We screen 16 crystals of four elements for a minimum direct gap of 0.864 eV, allowing 0.200 eV, with sequential PW91 calculations in GPAW 26.7.0. All calculations use structures that we first relax with PBEsol. The following table gives the known mean atomic mass of each candidate.

| candidate | mean atomic mass (u) |
|---|---|
| GaTlBi2O6 (P-6m2) | 78.8 |
| Al4Ga4As5P3 (Pm) | 53.4 |
| HfGe2SnO8 (I-4) | 47.5 |
| Li2TaVO6 (R3) | 34.2 |
| Ba2SrZr3O9 (Cmmm) | 52.0 |
| Cs4CuRhC4 (P-3m1) | 74.6 |
| ZrSnPb2O6 (I4mm) | 72.0 |
| Li2TaNbO6 (R-3) | 38.4 |
| Al3InCd2O8 (Cm) | 39.2 |
| BaTi2PbO6 (P4mm) | 53.6 |
| Sc2SiGeO7 (Cm) | 27.5 |
| SiPbB2O6 (R-3) | 35.3 |
| Sc2CuAgCl8 (P-4) | 45.4 |
| VTlGeC (R3m) | 85.0 |
| MgZnCd2O4 (Amm2) | 47.3 |
| GaAgTeSe (Cc) | 96.0 |

The choice of candidates follows a trend seen in earlier results for crystals of four elements. In these, a higher mean atomic mass usually comes with a smaller minimum direct gap.

For Al3InCd2O8, the first candidate, the calculation gives 1.230 eV. Since the result is too high, the next candidate has a higher mean atomic mass. Sc2CuAgCl8 (45.4 u) gives 2.207 eV. Contrary to the rule of thumb, Sc2CuAgCl8 takes the value further from the target. The mean atomic mass evidently does not decide the outcome alone, and the search goes on. To bring the value down, we move to ZrSnPb2O6, which has a higher mean atomic mass (72.0 u). Its result is 2.665 eV. The rule of thumb fails for ZrSnPb2O6, whose result lies further from the target. The mean atomic mass alone thus does not determine the result, and we continue. To bring the value down, we move to GaAgTeSe, which has a higher mean atomic mass (96.0 u). Its result is 0.275 eV. From a straight line through the two most recent results, the target corresponds to a mean atomic mass of about 90.1 u. The closest remaining crystal is VTlGeC (85.0 u), with a result of 0.734 eV. The value matches the target of 0.864 eV within the tolerance, so this crystal ends the search after five runs.